Finding a crystal with a set elastic constant C12 among crystals of space group P4/mmm that contain sulfur

Runs with MACE-MPA-0 in MACE are used to find a crystal with an elastic constant C12 of 72 GPa, within 5 GPa. There are 15 crystals of space group P4/mmm that contain sulfur to choose from, and they are calculated one at a time. The table shows the formation energy for each candidate. These values were obtained in earlier calculations.

| candidate | formation energy (eV/atom) |
|---|---|
| SmTiSO2 | −2.523 |
| YPbPS | −1.014 |
| LaSc2S4Br | −1.901 |
| SnPb3Te3S | −0.374 |
| Zn4P2S | −0.015 |
| Mg4As2S | −0.595 |
| CaRhSO2 | −1.164 |
| CuPbS2 | −0.045 |
| GeSnS2 | −0.272 |
| BaTiSO2 | −2.487 |
| Zn4Bi2S | 0.200 |
| GdTiSO2 | −2.519 |
| Eu2TeS | −1.808 |
| LaTiSO2 | −2.658 |
| InPbS2 | −0.439 |

For crystals of space group P4/mmm that contain sulfur, earlier results link formation energy and elastic constant C12. A higher value of one mostly comes with a lower value of the other. The choice of candidates follows this. The search starts with Zn4Bi2S. The result is 25 GPa. The target is higher than this. A lower formation energy is needed. YPbPS, with −1.014 eV/atom, yields 70 GPa. This is within the tolerance. This crystal is the one sought.